Dependence of the strain normal to the plane of Ti4AlInO2 (P-6m2) on the biaxial strain in the (10-10) plane

The question here is which biaxial strain in the (10-10) plane gives Ti4AlInO2 (P-6m2) a strain normal to the plane of 0.7 %, within 0.1 %. It is answered by a series of PBE calculations in Quantum ESPRESSO. Calculations are available only at the settings -1.6, -0.8, +0.8 and +1.6 %.

At +0.8 %, the first calculation yields -0.6 %. The value so far is too low. Since a crystal that is stretched in a plane usually gets thinner across it, the next run used -0.8 %, which gave 0.7 %. That result is within the tolerance, and the search is complete after two runs.